# Screening of crystals that contain arsenic for a target minimum direct gap

I wanted to find out which of 16 crystals that contain arsenic had a minimum direct gap of 4.29 eV, within 0.10 eV. The candidates were calculated one at a time with HSE06@PBE in GPAW 26.7.0. Before these calculations, all structures had been relaxed with r2SCAN. The following table lists the candidates with their mean atomic mass, which did not need to be calculated.

```
candidate   structure  mean atomic mass (u)
KAs4IO6        P6/mmm                    47
B2SbAs             Pm                    55
AlGa2Sb2As       Imm2                    81
Ga4InAs5          I-4                    77
LuAsO3           R-3c                    60
Al3AsPN          Imm2                    33
AlGa4As4P        Imm2                    64
SrZn2As2        P-3m1                    74
BaCdAsF        P4/nmm                    86
Ba3AsPO8          R3m                    50
Ag6AsPS6           R3                    68
GaInAsP        Pmn2_1                    73
Al3GaAs2P2         Pm                    45
B3As2P           Imm2                    36
In6AsP5          C222                    77
MgSiAs2O8        Amm2                    28
```

Earlier results showed a trend for crystals that contain arsenic: those with a higher mean atomic mass mostly had a smaller minimum direct gap. This guided which candidate was tried. The first candidate was KAs4IO6, with a calculated minimum direct gap of 4.08 eV. Because the result was too low, the search turned to a lower mean atomic mass. Al3GaAs2P2, with a mean atomic mass of 45 u, gave 2.13 eV. Against the rule of thumb, Al3GaAs2P2 took the result further from the target. The mean atomic mass was clearly not the only thing that counted, and the search went on. Because the result was too low, the search turned to a lower mean atomic mass. MgSiAs2O8, with a mean atomic mass of 28 u, gave 4.29 eV. Since this was close enough to 4.29 eV, this crystal was the one looked for and the search ended after three runs.